For GaAlN2 (R-3m), we look for the pressure that brings the minimum direct gap to 2.99 eV, within 0.02 eV. Each run uses PBEsol in VASP. The runs are limited to 0, 3, 6 and 12 GPa, and nothing in between.

We begin with 0 GPa, which gives 2.79 eV. Starting at an end of the range, we get a value that is too low. That leaves one direction to search in. 6 GPa comes next and gives 2.98 eV. That falls inside the tolerance around the target, and we are done after two runs.